Our task is to locate the biaxial strain in the (0001) plane that brings the density of states near the Fermi level of TaSnSe4 (P-3m1) to 0.32 states/eV per atom, within 0.01 states/eV per atom, by means of PBE+D3(BJ) calculations in VASP 6.6.1. Calculations are available only at the following settings: -3, -1.5, 0, +1.5 and +3 %.

At 0 %, the initial run gives 0.34 states/eV per atom. The value exceeds the target, but one run does not tell us which way to proceed. We therefore try -1.5 %, which gives 0.31 states/eV per atom. The result is within the tolerance, so the target of 0.32 states/eV per atom is met and no further runs are needed.